The question is which of 11 crystals that contain gallium has a transverse speed of sound of 3.70 km/s, within 0.04 km/s. The transverse speed of sound is calculated for one candidate at a time with MACE-MPA-0+D3(BJ) in MACE 0.3.16. Each candidate's mean atomic mass is known beforehand and shown below.

| candidate | structure | mean atomic mass (u) |
|---|---|---|
| AlGaIn3Sb5 | R3m | 105.0 |
| Sc3Ga5N8 | I-4m2 | 37.2 |
| Sc2GaInO6 | P-3m1 | 37.0 |
| AlGa3In2N6 | Cm | 45.8 |
| Al5GaN6 | P31m | 24.1 |
| Y2GaInO6 | P-6m2 | 45.8 |
| Ga3AsP2 | I-4m2 | 57.7 |
| ScGaCu2O4 | P-3m1 | 38.2 |
| ScGa3O6 | R3 | 35.0 |
| Al4GaIn5P10 | Pm | 53.1 |
| GaIn3P4 | Amm2 | 67.3 |

In crystals that contain gallium, the mean atomic mass and transverse speed of sound have tended to move in opposite directions in earlier results: a higher mean atomic mass mostly means a lower transverse speed of sound. That guides the search.

I started with GaIn3P4, whose transverse speed of sound comes out as 2.64 km/s.

Since the result is too low, I moved to a crystal with a lower mean atomic mass, namely ScGaCu2O4 (38.2 u), which gives 2.83 km/s.

The value is below the target. A crystal with a lower mean atomic mass is needed, so I took Al5GaN6 (mean atomic mass of 24.1 u), and it gives 5.33 km/s.

Drawing a straight line through the last two points, the target corresponds to a mean atomic mass near 33.3 u. The nearest remaining crystal is ScGa3O6 (35.0 u), which gives 3.71 km/s.

This crystal matches the target within tolerance, which ends the search.